At which biaxial strain in the (0001) plane does the band gap of GaN (wurtzite) reach 1.83 eV, within 0.03 eV? Calculations with LDA in CP2K are used to answer this question. Calculations are available only at the following settings: 0, +1.5, +3 and +4.5 %.

An initial run is made at 0 %, and it gives 1.97 eV. With the extreme setting of the first run giving too high a result, every remaining candidate lay on a single side of it. Of these, +1.5 % was tried next, and the calculation returned 1.83 eV. The result falls within the tolerance, which concludes the search.